The aim is a crystal with a mean nearest-neighbour distance of 3.785 Å, within 0.050 Å, chosen from 9 crystals that contain caesium. Candidates are calculated one by one with PBE in GPAW 26.7.0.

What I have to start with is the mean atomic mass of each candidate, listed below.

| candidate | mean atomic mass (u) |
|---|---|
| Cs2BrCl (C2/m) | 95 |
| CsI3 (Pnma) | 128 |
| Cs3Sb2I9 (P-3m1) | 127 |
| CsAu (CsCl type) | 165 |
| CsAlBr4 (Pnma) | 80 |
| CsRbCl8 (Pc) | 50 |
| Cs2NaFeF6 (Fm-3m) | 46 |
| Cs3Br2F (P-6m2) | 96 |
| Cs2CdFeSi6N6 (Fm-3m) | 43 |

Earlier results for crystals that contain caesium show that those with a higher mean atomic mass mostly have a larger mean nearest-neighbour distance. I use this to guide my choice. I start with CsRbCl8, whose mean nearest-neighbour distance comes out at 2.487 Å. Too low, then. I move to CsI3, whose mean atomic mass is higher at 128 u, and get 3.199 Å. Since the value lies below the target, I choose a crystal with a higher mean atomic mass. This is CsAu (165 u), which gives 3.794 Å. This is near enough to 3.785 Å, and I take this crystal as the one sought.